### The formation energy of crystals that contain tungsten: looking for a match

The task is to find, among 10 crystals that contain tungsten, a crystal with a formation energy of -0.7703 eV/atom give or take 0.0300 eV/atom. We work through the candidates one by one, using r2SCAN+D3(BJ) in GPAW. The mean atomic mass of the candidates is already available and is listed here.

| candidate | structure | mean atomic mass (u) |
|---|---|---|
| V2WSe4S2 | P3m1 | 74.0 |
| ReWMo2S8 | Pmm2 | 68.2 |
| TaW3Se8 | Pmm2 | 113.7 |
| WAsBr | P6_3mc | 112.9 |
| W4Se5S3 | Cm | 102.2 |
| WSe2 | P6_3/mmc | 113.9 |
| WAsI | Pm | 128.6 |
| NbWTeSe3 | P3m1 | 106.9 |
| TaNbW2Se3S5 | Pm | 86.6 |
| WTeSe | Pm | 130.1 |

When choosing among crystals that contain tungsten, it helps that a higher mean atomic mass has mostly gone with a higher formation energy in earlier results for such crystals. We let this guide the search.

Our first calculation is for NbWTeSe3, with a result of -0.6703 eV/atom.

We are too high, which points to a crystal with a lower mean atomic mass. With 86.6 u, TaNbW2Se3S5 fits, and it gives -1.0069 eV/atom.

Drawing a straight line through the last two results, we expect the target near a mean atomic mass of 100.9 u. The closest remaining candidate is W4Se5S3, at 102.2 u, which gives -0.7699 eV/atom.

With that, this crystal meets the target of -0.7703 eV/atom, and no further candidates need checking.